This search determines the share of Ag replaced by Li that gives AgPt (R-3m) a lattice parameter a of 2.7832 Å within 0.0020 Å. Each run is an r2SCAN calculation in VASP. Only the following settings can be computed: 0, 6.25, 12.5 and 25 %.

The first run, at 0 %, gives 2.7968 Å. The first run used the setting at one end of the range. Its value was too high. Only settings on one side are left, so 12.5 % is next. It gives 2.7872 Å. Continuing in the same direction, the next run is at 25 % and yields 2.7780 Å. The search ends without a setting inside the tolerance. Of the two neighbours 12.5 % and 25 %, which bracket 2.7832 Å, the closer result comes from 12.5 %, with 2.7872 Å. Interpolating linearly between them gives about 17.9 %.